For TiWO5 (Pmn2_1), the minimum direct gap depends on the biaxial strain in the (010) plane. Runs with PBE in CP2K find the biaxial strain in the (010) plane that gives 1.79 eV, within 0.01 eV. Runs are possible only at -1, -0.5, 0, +0.5 and +1 %.

At 0 %, the first run gives 1.86 eV. This is too high. The direction is not yet known, so a second run is made at −1 %. It gives 2.01 eV. A linear estimate from the last two runs gives about +0.47 %. The run is made at +0.5 %, the nearest setting. Result: 1.79 eV. This is within the tolerance. The search ends.